**Crystals that contain magnesium: screening by refractive index**

The aim is to find, among 12 crystals that contain magnesium, one with a refractive index of 2.29 (tolerance 0.03). Candidates are calculated one by one using PBE in VASP 6.6.1. Earlier calculations give the following values of minimum direct gap for the candidates:

\begin{tabular}{lrr}
\hline
candidate & structure & minimum direct gap (eV) \\
\hline
Mg3TeSeS & P3m1 & 1.45 \\
Mg3Te2Se & P3m1 & 1.83 \\
MgGaInO4 & R3m & 2.05 \\
Mg2HfTiO6 & Pmm2 & 3.10 \\
Mg4SiSnO8 & C2/m & 2.97 \\
LiMgAs & half-Heusler & 1.62 \\
CaMgAsI & Pmm2 & 1.35 \\
BaMgC2O6 & R-3m & 4.15 \\
Mg4ZrSiO8 & C2/m & 3.25 \\
CaMgHN & I4\_1md & 1.68 \\
MgH2 & rutile & 4.56 \\
MgSnO3 & R-3 & 2.77 \\
\hline
\end{tabular}

Among crystals that contain magnesium, a larger minimum direct gap has mostly gone with a lower refractive index in earlier results. The search used this as a guide.

The search begins with Mg2HfTiO6, whose refractive index comes out at 1.95. To bring the value up, a candidate with a smaller minimum direct gap is needed. MgGaInO4, whose minimum direct gap is 2.05 eV, gives 2.01. As the result falls short of the target, the next candidate has a smaller minimum direct gap. CaMgAsI (1.35 eV) yields 2.31. The search ends with this crystal, whose result is within the tolerance.